Which biaxial strain in the (10-10) plane gives Ti (hcp) a density of 4.39 g/cm³, within 0.01 g/cm³? Runs with EAM in LAMMPS settle it. The available settings are -2.4, -1.2, 0, +1.2 and +2.4 %, and no others can be run.

Starting at -1.2 % gives 4.56 g/cm³. The current value is too high. It is known that stretching a crystal usually lowers its density. This points to 0 %, and the run there gives 4.50 g/cm³. A linear estimate from the last two runs puts the target near +2.2 %. The closest setting, +2.4 %, gives 4.39 g/cm³. This is within the tolerance of the target, so the search ends.